The biaxial strain in the (10-10) plane at which ScInS2 (P6_3/mmc) attains a band gap of 0.795 eV, within 0.006 eV, is sought through calculations with MGGAC in VASP 6.6.1. Structures had previously been relaxed with HSE06. The computed data cover only the settings -1, -0.5, 0, +0.5 and +1 %.

Run one, at -1 %, gives 0.688 eV.
The next run uses 0 % and gives 0.753 eV. It lies on the only remaining side, because the first run, at an extreme setting, was too low.
A straight line through the last two runs reaches the target at about +0.65 %, and the nearest available setting, +0.5 %, gives 0.783 eV.
Going further in the same direction, the run at +1 % gives 0.812 eV.
The search finds no suitable setting. Results for +0.5 % and +1 %, which are neighbours, bracket 0.795 eV without either falling within the tolerance. Interpolating linearly between them gives about +0.71 %, while the closest actual setting is +0.5 %, at 0.783 eV.